## Which pressure brings the lattice parameter a of SiGeSn2 (R3m) to a set value?

At which pressure does the lattice parameter a of SiGeSn2 (R3m) reach 4.318 Å, within 0.002 Å? You answer this with PBEsol calculations in CP2K 2026.2. Only the settings 0, 0.5, 1 and 1.5 GPa are available for runs.

The first run, at 0 GPa, gives 4.344 Å.

So far the result is too high. We know that pressure usually shortens the lattice parameters. This tells us which side to search, and the next run uses 0.5 GPa, which gives 4.329 Å.

A straight line through the last two runs reaches the target at about 0.87 GPa. The nearest available setting is 1 GPa, which gives 4.317 Å.

This lies within the tolerance, so the search stops.

Here are all the runs so far, listed in the order in which they were done.

| pressure (GPa) | a (Å) |
|---|---|
| 0 | 4.344 |
| 0.5 | 4.329 |
| 1 | 4.317 |